## Finding a crystal with a given maximum zone-centre phonon frequency without LO shift among crystals of space group P-6m2 that contain selenium

Among 9 crystals of space group P-6m2 that contain selenium, I look for one whose maximum zone-centre phonon frequency without LO shift is 353.98 cm⁻¹ within 6.00 cm⁻¹. Each candidate gets its own PET-OMAD-S calculation in UPET. The candidates and their known mean atomic mass are as follows.

```
candidate   mean atomic mass (u)
Pd2TeSe                    104.9
LiCuAg2Se2                  74.0
SrTaSe2                    106.6
LiCuAu2Se2                 103.7
Cd4P2Se                     84.4
Cd4Sb2Se                   110.3
Cu2TeSe                     83.4
BaTaSe2                    119.1
Na2LiCuSe2                  45.7
```

In earlier results for crystals of space group P-6m2 that contain selenium, the maximum zone-centre phonon frequency without LO shift mostly went down when the mean atomic mass went up. This guides the search.

1. First I calculate Cu2TeSe and get 185.92 cm⁻¹.
2. Since this falls short, the next candidate should have a lower mean atomic mass. I choose Na2LiCuSe2, at 45.7 u, and get 460.05 cm⁻¹.
3. Above the target. A crystal with a higher mean atomic mass comes next, LiCuAg2Se2 with 74.0 u, giving 351.66 cm⁻¹.

This crystal meets the target, and I end the search.